Using the unnamed code with PBEsol, the workflow calculates the refractive index of 13 crystals that contain titanium one by one until it finds a value of 2.365, within 0.020. The following table gives the band gap of the candidates, taken from calculations made earlier.

```
candidate   structure  band gap (eV)
ZrTi3O8            Pm            3.0
TiGeO3           P4mm            1.5
BaTiO3            R3m            2.3
Ba3TiSn2O9      P-3m1            2.7
CaTi2SnO6        P4mm            1.1
BaTiO3           P4mm            1.8
Ca2HfTiO6      P4/mmm            1.7
ZrTiO4           Pmma            2.1
ZrTi3O8          P2/m            2.0
CaTi2PbO6        Pmm2            2.4
Hf3TiO8         P-43m            3.5
HfTiO4             Cm            3.1
HfTiO4         Pmc2_1            2.8
```

In earlier results for crystals that contain titanium, crystals whose band gap is larger mostly have a refractive index that is lower, which serves as a guide for the selection.

1. The search starts with HfTiO4 (Pmc2_1), and the calculation gives 1.922.
2. Since the result lies below the target, a crystal with a smaller band gap is taken next: CaTi2SnO6, at 1.1 eV, which gives 2.458.
3. A linear estimate based on the last two results points to a band gap of about 1.4 eV, so TiGeO3, whose band gap of 1.5 eV is nearest among those left, is calculated next. It gives 2.509.
4. The result for TiGeO3 moved away from the target, against the rule of thumb, which shows that band gap is not all that matters. The search continues. Since the result lies above the target, a crystal with a larger band gap is taken next: ZrTi3O8 (P2/m), at 2.0 eV, which gives 2.677.
5. Against the rule of thumb, the result for ZrTi3O8 (P2/m) lies further from the target than before, so the band gap does not account for everything. The search proceeds. With the last result too high, Ba3TiSn2O9 is chosen next for its larger band gap of 2.7 eV. Its calculation gives 2.272.
6. A straight line through the last two results puts the target at a band gap of about 2.5 eV. Of the remaining candidates, CaTi2PbO6 comes closest with 2.4 eV, and it gives 2.377.

This crystal satisfies the target within the tolerance, which ends the search after six runs.